This section follows a search for the biaxial strain in the (0001) plane at which the in-plane stress of Si3N4 (P6_3/m) equals −7.982 GPa within 1.000 GPa, using PET-OMat-S+D3(BJ) in UPET 0.3.1. We cannot choose the setting freely, because runs are possible only at -2, -1, +1 and +2 %.

The first run, at −1 %, gives −5.518 GPa.

Our current result is too high. We know from physics that more stretching needs more tensile stress. This points to −2 % as the next setting, and the calculation gives −11.160 GPa. Since −2 % and −1 % are adjacent settings and the target of −7.982 GPa lies between their results, the search cannot be refined any further. Neither result is within the tolerance. We report −1 % as the closer one, with −5.518 GPa. Drawing a straight line between the two results, the target would be reached at about −1.4 %.